### Screening crystals with the cubic Laves structure that contain platinum by elastic constant C12

Here the question is which of 9 crystals with the cubic Laves structure that contain platinum has an elastic constant C12 of 116.93 GPa, within 3.00 GPa. To answer it, I calculate the elastic constant C12 with PET-OMAD-S in UPET, one crystal at a time.

The following table lists the mean nearest-neighbour distance for every candidate, as known from earlier calculations.

| candidate | mean nearest-neighbour distance (Å) |
|---|---|
| ScPt2 | 2.775 |
| LiPt2 | 2.746 |
| MgPt2 | 2.767 |
| LaPt2 | 2.908 |
| Cu2Pt | 2.497 |
| BaPt2 | 2.957 |
| InPt2 | 2.806 |
| CdPt2 | 2.781 |
| NaPt2 | 2.796 |

Among crystals with the cubic Laves structure that contain platinum, a larger mean nearest-neighbour distance mostly goes with a lower elastic constant C12, as earlier results show. This tells me which candidate to try.

1. I begin the search with CdPt2 and obtain an elastic constant C12 of 165.18 GPa.
2. That is too high, so I turn to a crystal with a larger mean nearest-neighbour distance: BaPt2, whose mean nearest-neighbour distance is 2.957 Å. It gives 89.44 GPa.
3. A linear estimate based on the last two results points to a mean nearest-neighbour distance of about 2.893 Å. With 2.908 Å, LaPt2 is the closest candidate left. It gives 115.78 GPa.

This candidate is the one I wanted, found after three runs.